# Screening crystals of three elements for a given Debye temperature

Using r2SCAN in VASP, the Debye temperature is calculated for candidates from a set of 11 crystals of three elements, one after another, until one reaches 341.3 K within 20.0 K.

The following table gives the known mean atomic mass of every candidate.

```
candidate	mean atomic mass (u)
ScAl2N3 (I-4m2)	23.5
WS2O (P4/mmm)	66.0
CaMg3Se4 (Pm-3m)	53.6
Ti4C3N (Pm-3m)	30.2
HgCdSe2 (P4/mmm)	117.7
Ga2InAs3 (P3m1)	79.8
CdHg3Te4 (P-43m)	153.1
In2PN (Pmc2_1)	68.7
Al2InNi3 (P-3m1)	57.5
Sc3InN4 (C2/m)	38.2
Mg4SiGe (P4/mmm)	33.0
```

Among crystals of three elements, a higher mean atomic mass has mostly gone with a lower Debye temperature in earlier results, and the search makes use of this.

The calculation for HgCdSe2, the first candidate, gives 202.6 K.

Because the last result is too low, the search moves to a crystal with a lower mean atomic mass, namely In2PN (68.7 u). The result is 327.7 K.

After two runs, In2PN is found to meet the target, with a calculated value of 327.7 K.